At which strain along [001] under uniaxial stress does the uniaxial stress of ZnSe (zinc blende) reach 1.86 GPa, within 0.20 GPa? Calculations with Stillinger-Weber in LAMMPS 22 Jul 2025 answer this. Calculations are available only at the following settings: -3, -1.5, +1.5 and +3 %.

The first run, at +1.5 %, gives 0.91 GPa.

The value so far is too low. Since more stretching needs more tensile stress, the next run moves to +3 %, which gives 1.84 GPa.

The result is close enough to the target of 1.86 GPa, and the search stops here.